# Log: screening crystals that contain lutetium by band gap

Goal: among 13 crystals that contain lutetium, one with a band gap of 6.580 eV, within 0.300 eV. I run HSE03 in VASP 6.6.1 on the candidates one after the other. Before these runs, the structures were relaxed with PBEsol. Known beforehand for all candidates: the mean atomic mass, as follows.

```
candidate,structure,mean atomic mass (u)
LuPdSb,half-Heusler,134
LuNiSb,half-Heusler,118
LuOF,R-3m,70
LuPO4,I4_1/amd,45
Lu2AlGaO6,R3,54
LaLuO3,P-6m2,72
LaLuO3,Pnma,72
LuPtSb,half-Heusler,164
LuAl3O6,R3,35
LuSc2AlO6,P-6m2,39
LuCl3,P6_3/m,70
Lu2VPO8,I-4m2,47
Lu2Ti2O7,Fd-3m,51
```

I go by a trend among crystals that contain lutetium: a higher mean atomic mass usually comes with a smaller band gap. Candidate 1 is LuSc2AlO6. Result: 5.009 eV. To bring the value up I chose LuAl3O6, whose mean atomic mass of 35 u is lower. Its result is 6.631 eV. Good enough: this crystal meets the target, and it took two runs.